Which of these 13 sheets that contain tin has an electron affinity of 3.1 eV, within 0.1 eV? The electron affinity is calculated for one candidate at a time with LDA in GPAW. The crystal structures were relaxed beforehand with r2SCAN+rVV10.

For reference, the table below gives the band gap of the candidates, taken from earlier calculations.

```
candidate,form,band gap (eV)
SnBiSbTe4,2 layers,0.4
Sn2TeSe,single layer,0.9
SnO,single layer,2.5
GeSnSeS,2 layers,0.9
SnTe,3 layers,0.5
SnPS3,3 layers,1.5
GeSnSb4Te8,2 layers,0.4
GeSnBi4Te8,single layer,0.7
MgSnP2S6,single layer,1.8
SnPHO3,single layer,4.0
SnSe,single layer,1.0
PtSnSe4,3 layers,0.4
HfSnO3,2 layers,2.5
```

Earlier results for sheets that contain tin show that those with a larger band gap mostly have a smaller electron affinity. We use this to choose the next candidate. First up is MgSnP2S6, with an electron affinity of 4.0 eV. Since the result is too high, we turn to SnO, which has a larger band gap (2.5 eV). It gives 3.1 eV. That fits the target of 3.1 eV. The crystal is found after two runs.